The aim is the pressure at which Y4Sb2Te3 (P-43m) has a lattice parameter a of 6.74 Å (tolerance 0.02 Å). Runs were done with r2SCAN in the unnamed plane-wave code. Only 0, 2, 4 and 8 GPa can be run, and nothing in between.

A first run at 0 GPa yields 7.18 Å. The value so far is too high. Since pressure usually shortens the lattice parameters, the next setting to try is 2 GPa, which gives 7.01 Å. The last two runs, joined by a straight line, reach the target at roughly 5.2 GPa. At 4 GPa, the nearest possible setting, the result is 6.90 Å. Fitting a line through the last two results puts the target near 6.9 GPa. I ran the nearest setting, 8 GPa: 6.73 Å. That is within the tolerance of the target, so the search stops here after four runs.